At which pressure does the density of states near the Fermi level of Y (hcp) reach 1.835 states/eV per atom, within 0.007 states/eV per atom? We answer this with LDA calculations in CP2K 2026.2. Only the settings 0, 1, 2 and 4 GPa can be computed, and the search is restricted to them.

The search begins at 0 GPa, which gives 1.900 states/eV per atom.

Run one was made at the edge of the available settings. Its value was too high, which leaves settings on one side only. Setting 1 GPa comes next and gives 1.873 states/eV per atom.

A linear estimate from the last two runs puts the target near 2.4 GPa. We run at 2 GPa, the closest available setting, and obtain 1.840 states/eV per atom.

That meets the target of 1.835 states/eV per atom within the tolerance. The search ends after three runs.

All runs so far are collected below in the order they were carried out.

| pressure (GPa) | DOS within 0.2 eV of the Fermi level (states/eV per atom) |
|---|---|
| 0 | 1.900 |
| 1 | 1.873 |
| 2 | 1.840 |